Among 15 crystals that contain hafnium, one with a band gap of 1.9 eV, within 0.1 eV, was sought. Candidates were calculated one after another with HSE06, using the unnamed plane-wave code. Before these calculations, all structures had been relaxed with PBE+D3(BJ).

For all candidates, the mean atomic mass was known beforehand:

| candidate | structure | mean atomic mass (u) |
|---|---|---|
| HfSe2 | CdI2 type | 112 |
| HfO2 | CdI2 type | 70 |
| HfPt3Te8 | C2/m | 149 |
| HfTiCl8 | P2 | 51 |
| Hf2Se3S | P3m1 | 104 |
| HfPtSe4 | P2/m | 115 |
| HfSeS | C2/m | 97 |
| HfSnSe4 | P3m1 | 102 |
| HfPtS4 | P2/m | 84 |
| Hf3SeS5 | P3m1 | 86 |
| HfWSeS3 | P3m1 | 90 |
| HfSe2 | P2_1/c | 112 |
| Hf2CS2 | I4/mmm | 87 |
| HfSnSe2S2 | Cm | 87 |
| HfSnS4 | P3m1 | 71 |

In earlier results for crystals that contain hafnium, those with a higher mean atomic mass tended to have a smaller band gap. Candidates were chosen with this in mind.

HfSnSe4 was calculated first. Its band gap was 1.1 eV.

Too low. The search moved to a lower mean atomic mass and chose HfWSeS3, at 90 u, which gave 0.0 eV.

Against expectation, HfWSeS3 moved the result away from the target, showing that the mean atomic mass did not settle the matter. Since the value fell short of the target, the next candidate was HfO2, with a lower mean atomic mass of 70 u. Its result was 6.1 eV.

From the last two results, a straight line gave a mean atomic mass of about 84 u for the target. HfPtS4, at 84 u, was the nearest remaining crystal and gave 1.3 eV.

The value lay below the target, so HfSnS4, with a lower mean atomic mass (71 u), followed. It gave 1.9 eV.

With this result the crystal sought was found, and no further candidates were calculated.